### A target minimum direct gap among crystals that contain silicon

The goal is to find, among 11 crystals that contain silicon, a crystal with a minimum direct gap of 4.21 eV. A deviation of 0.20 eV is accepted. The minimum direct gap of each candidate is computed separately with r2SCAN in VASP. Before these calculations, all structures had been relaxed with PBEsol.

The table below lists the mean atomic mass of each candidate, which is already known.

```
candidate         mean atomic mass (u)
Si3Ge3SnC (Pmm2)                 54.11
HfSi5N8 (Pm)                     30.78
SiGe (C2/c)                      50.36
Li2SiO3 (Cmc2_1)                 14.99
Si3SnO8 (Cmmm)                   27.58
Si3Ge2Sn (Imm2)                  58.04
Hf3SiO8 (C2/m)                   57.63
HfSiGe2O8 (Pmmm)                 39.99
Ru4Si3Ge (R3)                    70.15
Hf2SiGeO8 (Cmmm)                 48.81
HfSi2GeO8 (Imm2)                 36.27
```

Earlier results indicate a rule for crystals that contain silicon. Those with a higher mean atomic mass mostly show a smaller minimum direct gap. The search relies on this rule. We start with Hf2SiGeO8. The calculation gives 2.25 eV. This is too low. A crystal with a lower mean atomic mass is next: HfSi5N8, with 30.78 u. It gives 3.54 eV. The target is estimated at a mean atomic mass of about 21.42 u by a straight line through the last two points, and Si3SnO8, with 27.58 u, is the closest remaining choice. It gives 4.20 eV. This crystal meets the requirement. The search ends after three runs.